For Ca2MgZn3O6 (R3) we are looking for the biaxial strain in the (0001) plane that gives a density of 4.01 g/cm³, with a tolerance of 0.01 g/cm³. The calculations use PBE in GPAW 26.7.0. Keep in mind that runs are possible only at -3, -2, -1 and 0 %, and at no other setting.

We begin at 0 %, which gives 3.93 g/cm³.
The value so far is too low. We know that stretching a crystal usually lowers its density, so the next setting should be on the side this points to. That is -1 %, and it gives 3.98 g/cm³.
From the last two runs, a linear estimate says about -1.6 %. We go to -2 %, as close as we can get, and the result is 4.02 g/cm³.
That is within the tolerance, and the search stops after three runs.